## How the share of Mg replaced by Cd can be chosen to give MgZnO2 (P3m1) a set volume per atom

The question for MgZnO2 (P3m1) is this: at which share of Mg replaced by Cd does its volume per atom come to 12.08 Å³, within 0.10 Å³? Calculations with PBEsol in Quantum ESPRESSO 7.5 will tell us. Here the choice is limited: a run can be performed at 0, 33.3, 66.7 and 100 %, and at no other setting.

At 0 %, the first calculation gives a value of 11.81 Å³. The first run was made at one end of the range of settings, and its value came out too low. Only settings on one side of it are left to try, so we turn next to 66.7 %, which gives 13.14 Å³. With the target enclosed by the runs at 0 % and 66.7 %, we choose 33.3 %, which lies between them, and the calculation gives 12.45 Å³. The target of 12.08 Å³ falls between the results for 0 % and 33.3 %, two adjacent settings, and neither is close enough to count. We therefore report the closer one, 0 %, with 11.81 Å³, and note that a linear estimate puts the target at about 14 %.